# Search among crystals of three elements for a given longitudinal speed of sound

The question is which of 12 crystals of three elements reaches a longitudinal speed of sound of 4.968 km/s, within 0.100 km/s. Each candidate is calculated in turn, with PET-OMAD-S in UPET 0.3.1. Known values of volume per atom from earlier calculations are given in the table for each candidate.

| candidate | structure | volume per atom (Å³) |
|---|---|---|
| InAg6Sn | P4/mmm | 18.0 |
| HfTaCu2 | P-6m2 | 15.8 |
| TiAlRu2 | Heusler | 13.6 |
| Ta2MoB6 | R-3m | 8.9 |
| Rb2IBr | P4/mmm | 44.7 |
| AlGa3Ir4 | Im-3m | 13.7 |
| AlIn4P5 | I-4m2 | 24.3 |
| Mg4GeSn | P4/mmm | 23.5 |
| Na2Ag4S3 | C2/m | 19.6 |
| ZnCd4S5 | Cm | 23.5 |
| Al2CuPt | P2/m | 14.0 |
| TaNbN2 | Pmm2 | 10.7 |

Earlier results for crystals of three elements show a trend. Those with a larger volume per atom mostly have a lower longitudinal speed of sound. This guides the choice of candidates. First candidate: Ta2MoB6. Its longitudinal speed of sound comes out at 6.822 km/s. The last result is too high, so the search moves to a larger volume per atom. Mg4GeSn (23.5 Å³) gives 4.920 km/s. This crystal is the one sought. The search ends.